A target Young's modulus among crystals that contain gallium

One of 12 crystals that contain gallium is to be found whose Young's modulus is 134.22 GPa, to within 4.00 GPa. r2SCAN+D4 calculations in VASP 6.6.1 treat one candidate at a time. From earlier calculations, the candidates have the following mean nearest-neighbour distances:

```
candidate             mean nearest-neighbour distance (Å)
GaP (zinc blende)                                    2.35
GaBi (zinc blende)                                   2.74
AlGaIn2As4 (Pmm2)                                    2.51
GaAlAs2 (P3m1)                                       2.44
Ga2Au (antifluorite)                                 2.63
GaInAg2O4 (P2/m)                                     2.04
AlGaIn2As2P2 (Pmm2)                                  2.45
GaAlSb2 (P3m1)                                       2.65
GaInCu2O4 (P2/m)                                     1.90
GaS (R-3m)                                           2.33
GaSb (zinc blende)                                   2.64
Ga2AsN (P-4m2)                                       2.13
```

Since earlier results for crystals that contain gallium mostly pair a larger mean nearest-neighbour distance with a lower Young's modulus, the search is guided by the mean nearest-neighbour distance.

First candidate: AlGaIn2As4, with 93.13 GPa. Since the value is too low, the next candidate has a smaller mean nearest-neighbour distance: GaS, with 2.33 Å. Result: 55.50 GPa. GaS does not follow the guide, as its result moved away from the target. So more than mean nearest-neighbour distance matters, and the search continues. To raise the result, the next crystal has a smaller mean nearest-neighbour distance: GaInCu2O4, 1.90 Å, giving 134.00 GPa. This crystal meets the target 134.22 GPa, and the search ends.